At which isotropic strain does ZnSnP2 (chalcopyrite) attain a pressure of 14.51 GPa, within 0.90 GPa? The question was addressed by a series of PBE calculations in the unnamed plane-wave code. Of all conceivable settings, runs are possible only at -5.63, -4.99, -0.73, +0.49 and +0.78 %.

An initial calculation at -0.73 % resulted in 1.50 GPa. It is known that compressing the lattice raises the pressure. Because the current value is too low, -4.99 % was chosen next, and it yielded 14.15 GPa. The required value of 14.51 GPa is reproduced within the tolerance. No further settings were tried.